# The electron affinity of MoS2 (single layer) and the biaxial strain in its plane that delivers it

Our target is an electron affinity of 4.406 eV for MoS2 (single layer), within 0.010 eV, and the setting to vary is the biaxial strain in its plane. Each run is a PBE calculation in VASP. Any answer has to come from a short list, since runs are available at 0, +0.5, +1 and +1.5 % and nowhere in between.

A first calculation at 0 % comes out at 4.247 eV. The search began at an extreme setting, and the result came out too low. That leaves settings on one side only. Trying +1 % next gives 4.409 eV. Close enough to the target of 4.406 eV, that result ends the search. If we interpolate between the runs, the setting for exactly 4.406 eV is about +0.981 %.